**Finding the strain along [0001] under uniaxial stress that gives Zn3CdS4 (P3m1) the wanted band gap**

For Zn3CdS4 (P3m1), the band gap should come to 3.08 eV, within 0.01 eV, and the task is to find the strain along [0001] under uniaxial stress that does this. Calculations are made with PBEsol0 in the unnamed code. The crystal structures had been relaxed with PBE before these calculations. Runs are possible only at the following settings: 0, +0.8, +1.6 and +2.4 %.

Starting at 0 %, the calculation gives 3.19 eV. The value from the first run, taken at an end of the range, was too high. The settings left to try all lie on the same side of it. Of these, +0.8 % is next, with a result of 3.13 eV.

From the last two runs, a linear estimate gives +1.47 %. The closest setting available is +1.6 %, and it gives 3.08 eV. That meets the target: at +1.6 % the value is 3.08 eV, close enough to 3.08 eV. The search took three runs.